Density of In7As3P4 (Cm) as a function of biaxial strain in the (001) plane

This entry tracks a search over biaxial strain in the (001) plane for In7As3P4 (Cm). The target is a density of 5.254 g/cm³ within 0.020 g/cm³, and each run uses PBEsol+D3(BJ) in SIESTA. Available settings for the runs: -1.2, 0, +1.2 and +2.4 %, and no others.

The search starts at −1.2 %, which gives 5.303 g/cm³. Result too high at this point. It is known that stretching a crystal usually lowers its density. Following that, +1.2 % was tried and gave 5.145 g/cm³. The target should fall at about −0.5 %, going by a straight line through the last two runs. 0 % is the nearest available choice and gives 5.224 g/cm³. Search ends without a match. The target of 5.254 g/cm³ lies between the results for −1.2 % and 0 %, which are neighbouring settings, but neither is within tolerance. Closest is 0 % at 5.224 g/cm³. A straight line between the two results reaches the target at about −0.5 %.